This memo sets out a search among 9 selenium vacancies for a defect formation energy of 3.1 eV within 0.1 eV, calculating one candidate at a time with PBE+D3(BJ) in VASP.

The maximum shift of a host atom of each candidate is known from earlier calculations and is listed below.

| candidate | crystal structure | defect | max. shift of a host atom (Å) |
|---|---|---|---|
| TiSn3Se4S4 | P3m1 | Se vacancy (site 3 of 4), cell of 35 atoms | 0.648 |
| W2Mo2Se7S | P3m1 | Se vacancy (site 4 of 7), cell of 35 atoms | 0.089 |
| W3MoSe7S | P3m1 | Se vacancy (site 2 of 7), cell of 35 atoms | 0.089 |
| SnSeS | P3m1 | Se vacancy, +0.8% biaxial strain in the (0001) plane, cell of 26 atoms | 0.220 |
| VWSe2S2 | P-6m2 | Se vacancy, cell of 23 atoms | 0.101 |
| Sn2Se3S | P3m1 | Se vacancy (site 3 of 3), cell of 23 atoms | 0.613 |
| TaWMo2Se8 | Pmm2 | Se vacancy (next to 2 Mo and 1 Ta), cell of 23 atoms | 0.150 |
| WMo3Te5Se3 | Pm | Se vacancy (next to 2 Mo and 1 W), cell of 23 atoms | 0.120 |
| Pt3TeSe5 | P3m1 | Se vacancy (site 1 of 5), cell of 35 atoms | 0.128 |

The selection draws on earlier results for selenium vacancies, in which a larger maximum shift of a host atom has mostly been accompanied by a lower defect formation energy.

The first calculation, for the Se vacancy in Pt3TeSe5, yields 2.0 eV.

Next comes the Se vacancy in W2Mo2Se7S, chosen for its smaller maximum shift of a host atom of 0.089 Å because the last result was too low, and it yields 3.1 eV.

That matches the target of 3.1 eV, so this is the crystal being looked for.